Which of 8 crystals of space group Imm2 has an effective hole mass of 1.18 mₑ, within 0.04 mₑ? The effective hole mass is calculated for one candidate at a time, with revPBE in SIESTA. The crystal structures were relaxed beforehand with PBE. Known band gaps from earlier calculations, listed by candidate:

| candidate | band gap (eV) |
|---|---|
| YSc4AlInN7 | 0.7 |
| Si4SnC5 | 0.9 |
| CaHfAl2O6 | 4.2 |
| Al4GaAs2P3 | 1.5 |
| Ga3In2AsP4 | 0.9 |
| BaHfAl2O6 | 3.9 |
| Sc4AlIn2N7 | 1.1 |
| HfAl2PbO6 | 3.1 |

Earlier results for crystals of space group Imm2 show a trend. Those with a larger band gap mostly have a larger effective hole mass. This guides the choice of the next candidate.

The search starts with Al4GaAs2P3, which gives 0.27 mₑ. That is too low. Next comes a crystal with a larger band gap: CaHfAl2O6, at 4.2 eV. It gives 1.20 mₑ. This is the crystal the search was for. The search ends.